Which of 11 crystals of space group I4_1/amd has a mean nearest-neighbour distance of 2.78 Å, within 0.03 Å? The mean nearest-neighbour distance is calculated with PBEsol in Quantum ESPRESSO, one candidate at a time. Known mean atomic masses of the candidates:

| candidate | mean atomic mass (u) |
|---|---|
| AgPt | 151.48 |
| YVSe4 | 75.96 |
| ScVO4 | 26.65 |
| YVO4 | 33.97 |
| BiO2 | 80.33 |
| Li3InN2 | 27.28 |
| ZnCu2O4 | 36.64 |
| YAlN2 | 35.98 |
| HfNbC2 | 73.85 |
| ZrHfC2 | 73.43 |
| Si | 28.09 |

For crystals of space group I4_1/amd, earlier results show mean atomic mass and mean nearest-neighbour distance mostly rising together. A higher mean atomic mass therefore points to a larger mean nearest-neighbour distance. Candidate one is ZnCu2O4, at 1.85 Å. Too low, so the search moves to a higher mean atomic mass and takes AgPt (151.48 u), which yields 2.79 Å. That matches the target of 2.78 Å, so this is the crystal sought. The search ends after two runs.